### TaCrWC (P-3m1): finding the strain along [0001] under uniaxial stress that gives a chosen mean nearest-neighbour distance

For TaCrWC (P-3m1), the mean nearest-neighbour distance depends on the strain along [0001] under uniaxial stress. Runs with PET-MAD-S 1.6 in UPET are used to find where it equals 2.268 Å, within 0.001 Å. The settings open to calculation are -2.4, -1.2, 0, +1.2 and +2.4 %.

At 0 %, the calculation yields 2.276 Å. The current value is too high. Since stretching a crystal usually moves its atoms apart, the setting should move accordingly. The next run uses -2.4 %. Its value is 2.268 Å. This meets the target of 2.268 Å within the tolerance. The search stops after two runs.